Finding the pressure for a set lattice parameter c in TaNbO4 (Cmmm)

Runs with r2SCAN in VASP determine the pressure at which TaNbO4 (Cmmm) has a lattice parameter c of 2.872 Å, within 0.004 Å. Only the settings 0, 5, 10 and 20 GPa are available for this search.

At 0 GPa, the first calculation gives 2.892 Å. So far the result is too high, and pressure usually shortens the lattice parameters. The next run therefore uses 5 GPa and yields 2.871 Å. With this result inside the tolerance, the search concludes after two runs.